To find where the volume per atom of HfTiCl8 (P2) equals 25.54 Å³ within 0.02 Å³, we vary the strain along [001] under uniaxial stress and calculate each setting with optB88-vdW in CP2K. We compute this quantity only at -1.5, 0, +1.5 and +3 %.

We start at 0 % and obtain 25.67 Å³. So far the value is too high. The known trend that stretching a crystal usually gives it more volume points toward -1.5 %, and the run there produces 25.53 Å³. The result meets the tolerance, and no further runs are needed. By interpolation between the runs, the exact target of 25.54 Å³ corresponds to about -1.39 %.